# Which of the crystals that contain carbon reaches the wanted mean nearest-neighbour distance?

Which of 12 crystals that contain carbon has a mean nearest-neighbour distance of 2.229 Å, within 0.020 Å? We calculate the mean nearest-neighbour distance one candidate at a time with PBEsol in VASP. The table lists the mean atomic mass of each candidate, which is already known.

| candidate | structure | mean atomic mass (u) |
|---|---|---|
| HfTi2CN2 | Imm2 | 52 |
| TiRuCN | P4/mmm | 44 |
| Mn6ZnAgC2 | P4/mmm | 53 |
| Ta3NbWC5 | Imm2 | 88 |
| MnCdC2O6 | R-3 | 29 |
| SiGePbC | Pm | 80 |
| RbCdCO3F | P-6m2 | 40 |
| Hf2Mo3C5 | R-3m | 70 |
| Si7SnC4 | Cm | 30 |
| La6ZnInC2 | P4/mmm | 104 |
| TiGeSnC | P3m1 | 63 |
| Hf4TaC2N3 | R-3m | 96 |

Earlier results for crystals that contain carbon show that those with a higher mean atomic mass mostly have a larger mean nearest-neighbour distance. We use this to guide the choice. Our first calculation, for Mn6ZnAgC2, yields 2.081 Å. The result is too low. Next comes TiGeSnC, whose mean atomic mass is higher at 63 u, and it yields 2.181 Å. From the last two points, a straight line gave about 68 u for the mean atomic mass at the target. Hf2Mo3C5, with 70 u, was nearest among those left and gave 2.197 Å. This is too low, so we move to a crystal with a higher mean atomic mass: Ta3NbWC5, with 88 u. It gives 2.204 Å. Since the value is too low, we try Hf4TaC2N3, which has a higher mean atomic mass (96 u). It gives 2.242 Å. The search therefore ends with this crystal as the one we are looking for.